In this search, the setting that changes is the thickness of a film with (10-10) faces, and the goal is a work function of 4.84 eV for MoN (P6_3/mmc), within 0.01 eV. All runs use PBEsol in VASP. The calculations can only be carried out at a fixed set of settings, namely 4.9, 7.4, 9.8 and 12.3 Å.

A first calculation at 4.9 Å yields 4.56 eV. The first run already used a setting at one end of the available range, and its result came out too low. That leaves only settings on one side to try, so the next run uses 9.8 Å. It gives 4.83 eV. This run, at 9.8 Å, gives 4.83 eV and meets the target. In all, two runs were needed.